**Finding the pressure that sets the width of the top valence band of ZnGeP2 (chalcopyrite)**

At which pressure does the width of the top valence band of ZnGeP2 (chalcopyrite) reach 1.58 eV, within 0.01 eV? Calculations with PBEsol in the unnamed code answer this. Only the values -1, 0, 0.3, 0.7, 1.5, 3, 5, 7.5 and 10 GPa can be sampled in the calculations.

The first run, at 10 GPa, gives 1.75 eV. Run one used the outermost setting, and the value came out too high. The remaining settings are all on one side. The search moved to 3 GPa. This run gave 1.58 eV. This value is close enough to the target. The search is complete after two runs.